Our task is to find the biaxial strain in the (0001) plane at which SiC (P6_3mc) has a band gap of 2.609 eV, within 0.020 eV. We shall do this by running G0W0@PBEsol calculations in VASP 6.6.1. These calculations start from crystal structures that had been relaxed with another method, namely PBE. Only the following settings are available for the runs: 0, +1.5, +3 and +4.5 %.

A first run at 0 % returns 3.064 eV. Our first run sat at one end of the range of settings, and the value it gave was too high. The only way forward is towards the other end, so we try +1.5 % next and obtain 3.006 eV. The direction was right and the step too small, so we try +3 % next. It gives 2.795 eV. Fitting a straight line to the last two runs puts the target at about +4.3 %. Running at the nearest available setting, +4.5 %, we obtain 2.603 eV. That is close enough to the target of 2.609 eV, and we can stop.